### Screening films with (110) faces that contain oxygen for a chosen band gap

The question is which of 13 films with (110) faces that contain oxygen has a band gap of 2.16 eV. A tolerance of 0.20 eV is allowed. Each candidate is calculated one at a time with PBEsol in GPAW 26.7.0. The mean nearest-neighbour distance of every candidate is known from earlier calculations. It is shown below.

```json
[
  {"candidate": "Mg3Ni2O5(110)", "crystal structure": "–", "film": "7 Å, Ni at the surface", "mean nearest-neighbour distance (Å)": 2.02},
  {"candidate": "TaO2(110)", "crystal structure": "I4_1/amd", "film": "4.3 Å", "mean nearest-neighbour distance (Å)": 1.92},
  {"candidate": "NaNO2(110)", "crystal structure": "Imm2", "film": "11.9 Å", "mean nearest-neighbour distance (Å)": 1.55},
  {"candidate": "TaBiO4(110)", "crystal structure": "I4_1/amd", "film": "5.3 Å", "mean nearest-neighbour distance (Å)": 1.91},
  {"candidate": "Ge2N2O(110)", "crystal structure": "Cmc2_1", "film": "14.8 Å", "mean nearest-neighbour distance (Å)": 1.80},
  {"candidate": "Ba2CaMoO6(110)", "crystal structure": "Fm-3m", "film": "8.8 Å", "mean nearest-neighbour distance (Å)": 2.11},
  {"candidate": "Ta2O5(110)", "crystal structure": "Cmmm", "film": "3.7 Å", "mean nearest-neighbour distance (Å)": 1.89},
  {"candidate": "SnSiO4(110)", "crystal structure": "C222_1", "film": "15.3 Å", "mean nearest-neighbour distance (Å)": 1.70},
  {"candidate": "TiRuO4(110)", "crystal structure": "I4_1md", "film": "9.3 Å", "mean nearest-neighbour distance (Å)": 1.86},
  {"candidate": "ZnO(110)", "crystal structure": "zinc blende", "film": "8.1 Å", "mean nearest-neighbour distance (Å)": 1.92},
  {"candidate": "GeO2(110)", "crystal structure": "I-42d", "film": "5.4 Å", "mean nearest-neighbour distance (Å)": 1.72},
  {"candidate": "Y2Si2O7(110)", "crystal structure": "C2/m", "film": "16.1 Å", "mean nearest-neighbour distance (Å)": 1.75},
  {"candidate": "Lu2Si2O7(110)", "crystal structure": "C2/m", "film": "10.6 Å", "mean nearest-neighbour distance (Å)": 1.74}
]
```

For films with (110) faces that contain oxygen, mean nearest-neighbour distances and band gaps mostly move in opposite directions in earlier results. So a larger mean nearest-neighbour distance points to a smaller band gap. The choice follows this rule.

The first calculation is for Y2Si2O7(110). It yields 4.29 eV. The result lies above the target. So we move to a larger mean nearest-neighbour distance. TaO2(110), with 1.92 Å, gives 0.00 eV. Too low. The next candidate needs a smaller mean nearest-neighbour distance. We take TiRuO4(110), at 1.86 Å. The result is 0.00 eV. The value is too low. We choose Ge2N2O(110), whose mean nearest-neighbour distance is smaller, at 1.80 Å. It returns 2.05 eV. This crystal meets the target of 2.16 eV. The search stops here.